How to search crystals that contain zinc for a target formation energy

Which of these 15 crystals that contain zinc has a formation energy of -2.5032 eV/atom, to within 0.0900 eV/atom? To find out, we calculate the formation energy for one candidate at a time, using SevenNet-0 in SevenNet.

The following table gives the mean atomic mass of each candidate. These values are known before the search begins.

```
candidate    structure  mean atomic mass (u)
Zn4TeSe2S         P3m1                  72.4
KMg2Zn2AsO3       Amm2                  37.9
ZnIn6SnN8         P3m1                  61.6
Mg4ZnO5           Immm                  24.3
MgZnCd3Te5         R3m                 106.5
Ca3ZnS4          Pm-3m                  39.2
ZnCdTeSe          Ima2                  96.1
ZnCdSnO4          Pmma                  51.5
Zn5Cd3Se3S5         Cm                  66.3
Mg2ZnS3          P-3m1                  35.0
LaZnGa           P-6m2                  91.3
Mg3Zn4CdO8          Pm                  35.9
ZnIn4SiN6           Cm                  53.1
ZnAl2O4         spinel                  26.2
Zn3CdTe2S2        Cmm2                  78.5
```

When we choose among the candidates, a pattern from earlier results helps. In crystals that contain zinc, those with a higher mean atomic mass mostly also have a higher formation energy.

Our first choice is Mg3Zn4CdO8, and the calculation gives -1.8567 eV/atom. The result is above the target. Moving to a lower mean atomic mass leads to Mg4ZnO5, whose mean atomic mass is 24.3 u. The calculation gives -2.4563 eV/atom. Because this result is within the tolerance, this crystal is the one we were looking for.